The goal is a minimum direct gap of 4.34 eV, within 0.10 eV. We test 12 crystals of three elements one by one, using HSE06@PBE in GPAW. Before these calculations, all structures had been relaxed with PBEsol. The table lists the mean atomic mass of each candidate, which is already known.

```
candidate          mean atomic mass (u)
Zr3HfSe8 (I-42m)                   90.3
ZrSi3O8 (C2/m)                     25.3
Y3Ge6N11 (P4bm)                    42.8
ZnHgS2 (P-4m2)                     82.5
TaAlO4 (Cmmm)                      45.3
AlInO3 (P6_3/mmc)                  38.0
Ta3SbO10 (Pmm2)                    58.9
TaBO4 (I4_1/amd)                   42.6
Al5As3P2 (Imm2)                    42.2
LaYSe3 (P3m1)                      92.9
NaAgCl2 (R-3m)                     50.4
GaAlP2 (Pmn2_1)                    39.7
```

This trend holds for crystals of three elements in earlier results: a higher mean atomic mass mostly means a smaller minimum direct gap. It guides the next choice. The search begins with TaAlO4, which gives 3.78 eV. Since the value is too low, we try AlInO3. Its mean atomic mass of 38.0 u is lower. The result is 4.33 eV. AlInO3 yields 4.33 eV, which meets the target. The search ends here.